## Search among crystals that contain calcium for a wanted maximum zone-centre phonon frequency without LO shift

Target maximum zone-centre phonon frequency without LO shift 1925.8 cm⁻¹, tolerance 20.0 cm⁻¹, among 9 crystals that contain calcium. Calculations one candidate at a time, PBE in VASP. Mean nearest-neighbour distance of each candidate, from earlier calculations:

```
candidate           mean nearest-neighbour distance (Å)
CaMn2Sb2 (P-3m1)                                  2.762
CaLiInF6 (P-31c)                                  2.105
Sr2CaTi2O7 (I4mm)                                 2.096
SrCaTi2O6 (P4/mmm)                                2.110
SrCaF4 (R-3m)                                     2.414
Ca3ZnO4 (P-6m2)                                   2.223
Ca6BiPCl6 (P4/mmm)                                2.869
Ca2OsH6 (Fm-3m)                                   1.912
CaZnAsI (Pmm2)                                    2.683
```

Guide for the search: in crystals that contain calcium, earlier results pair a larger mean nearest-neighbour distance mostly with a lower maximum zone-centre phonon frequency without LO shift.

Starting with CaMn2Sb2, the maximum zone-centre phonon frequency without LO shift comes out as 217.4 cm⁻¹.

Being below the target, this result points to a crystal with a smaller mean nearest-neighbour distance. Sr2CaTi2O7, whose mean nearest-neighbour distance is 2.096 Å, gives 685.6 cm⁻¹.

Since the value is below the target, Ca2OsH6 follows, with its smaller mean nearest-neighbour distance of 1.912 Å. It gives 1928.2 cm⁻¹.

This crystal is the one sought. Search complete.